For ScGeSbTe4 (I-4m2), we look for the strain along [001] under uniaxial stress that brings the volume per atom to 30.79 Å³, to within 0.03 Å³, using PBE calculations in GPAW. Runs can be done only at -0.75, 0, +0.75 and +1.5 %, and at no other settings.

Run one is at 0 % and comes out at 30.98 Å³. The current value is too high. It is known that stretching a crystal usually gives it more volume, so -0.75 % is the sensible next setting. It gives 30.78 Å³. That is within tolerance of the target, so the search stops here after two runs.